At which shear strain between [010] and [001] does Co6RhRu (Pmm2) attain a mean nearest-neighbour distance of 2.3978 Å (tolerance 0.0020 Å)? This is addressed with PBEsol calculations performed in VASP. Calculations are available only at the following settings: 0, +1.8, +3.6 and +5.4 %.

The first setting, 0 %, yields 2.4469 Å. With the first result, obtained at the end of the range, exceeding the target, the remaining candidates all lie on one side. +1.8 % follows and yields 2.4315 Å. From a straight line through the last two runs, the target lies at about +5.7 %. The run at +5.4 %, the closest available setting, gives 2.3975 Å. As this is within tolerance of the target value, no further runs are needed.